## Screening films that contain zinc by ionisation energy

One of 13 films that contain zinc is to be found whose ionisation energy is 5.682 eV, to within 0.070 eV. PBE+D3 calculations in CP2K treat one candidate at a time. Relaxation of the structures was done first, with PBEsol.

Earlier calculations give the band gap of each candidate:

```
candidate	crystal structure	film	band gap (eV)
ZnS(11-20)	R3m	5.7 Å	2.79
Zn2SeS(11-20)	P3m1	5.8 Å	2.59
MgZn5O6(10-10)	P31m	4.9 Å	1.96
Mg2Zn2Se3O(11-20)	–	8 Å, O at the surface	1.67
Mg2ZnO3(001)	Immm	17.9 Å	1.38
Mg2Zn2TeSe3(11-20)	–	8 Å, Te at the surface	2.21
MgZnSe2(11-20)	–	8 Å, Se at the surface	2.29
MgZn3O4(010)	Cm	6.5 Å	1.84
Zn2Cd2TeSe3(010)	Cm	8.4 Å	1.66
MgZnO2(11-20)	P3m1	8.2 Å	2.18
Mg5Zn2O7(001)	C2/m	13.2 Å	1.97
ZnHg2Te2S(010)	Imm2	6.6 Å	0.60
Mg2ZnS3(11-20)	P-3m1	5.4 Å	0.21
```

Guide: among films that contain zinc, earlier results link a larger band gap with a higher ionisation energy in most cases.

First candidate: Mg5Zn2O7(001), with 4.374 eV. To raise the result, the next crystal has a larger band gap: ZnS(11-20), 2.79 eV, giving 5.991 eV. Linear estimate from the last two results: band gap about 2.63 eV. The nearest remaining candidate, Zn2SeS(11-20) at 2.59 eV, gives 6.032 eV. Zn2SeS(11-20) does not follow the guide, as its result moved away from the target. So more than band gap matters, and the search continues. To lower the result, the next crystal has a smaller band gap: Mg2Zn2TeSe3(11-20), 2.21 eV, giving 5.806 eV. To lower the result, the next crystal has a smaller band gap: MgZnO2(11-20), 2.18 eV, giving 5.731 eV. This is the crystal sought, and the search stops here after five runs.